**Grüneisen parameter of Mg2Pb (antifluorite) as a function of share of Pb replaced by Ge**

The share of Pb replaced by Ge at which the Grüneisen parameter of Mg2Pb (antifluorite) comes to 1.501, within 0.006, is sought. Calculations were performed with PBEsol in VASP. No settings other than 0, 25, 50, 75 and 100 % were considered in the calculations.

First, a run at 75 % is performed, giving 1.404. As the value is too low and a single run gives no direction, a further run at 25 % is required. It gives 1.483.

The direction of the last step was correct, but the step was too small. A run at 0 %, further in the same direction, gives 1.500. The target 1.501 is thereby reached within the tolerance, and no further runs were made.